Searching point defects in crystals that contain selenium for a chosen change in volume per atom

Which of 13 point defects in crystals that contain selenium has a change in volume per atom of 0.827 %, within 0.200 %? We calculate the change in volume per atom for one candidate at a time with r2SCAN+D3(BJ) in VASP. Earlier calculations give the distance to the site's neighbours of each candidate:

| candidate | crystal structure | defect | mean distance to neighbours (Å) |
|---|---|---|---|
| GaIn3Se2S2 | Pm | 25% Br | 2.8558 |
| ZrSnSeS3 | P3m1 | N-doped, cell of 24 atoms | 2.2093 |
| TiSe5 | Cmcm | 10% Te | 2.7069 |
| TaMoSeS3 | P3m1 | 16.7% As | 2.5230 |
| ZrSnSe4 | P-3m1 | Ti-doped, cell of 24 atoms | 2.6042 |
| ZrHf2Se4S2 | Cm | Br-doped, cell of 27 atoms | 2.8128 |
| WMo3Se2S6 | Pmm2 | Br-doped, cell of 24 atoms | 2.6243 |
| Ta2Se | P4/nmm | Br-doped, cell of 24 atoms | 3.1170 |
| WMoSeS3 | P3m1 | Bi-doped, cell of 24 atoms | 2.6258 |
| TaMoSe3S | P3m1 | 8.33% P | 2.4444 |
| Mo2Se3S | P-3m1 | Sn-doped, cell of 36 atoms | 2.6392 |
| TaMoSe2S2 | P-6m2 | Fe-doped, cell of 24 atoms | 2.3465 |
| Mo2TeSe3 | P-6m2 | Br-doped, cell of 36 atoms | 2.6027 |

In point defects in crystals that contain selenium, a larger distance to the site's neighbours tends to come with a larger change in volume per atom. Earlier results show this, and it steers the next pick. Fe-doped TaMoSe2S2 is tried first. Its change in volume per atom is -2.463 %. Since the value is too low, the next candidate has a larger distance to the site's neighbours. That is Sn-doped Mo2Se3S, with 2.6392 Å. Its result is 2.264 %. The last two results, joined by a straight line, point to a distance to the site's neighbours of about 2.5502 Å. Nearest among the remaining crystals is TaMoSeS3 with 16.7% As, with 2.5230 Å. Its result is 0.887 %. The target was 0.827 %, and this crystal meets it. We stop after three runs.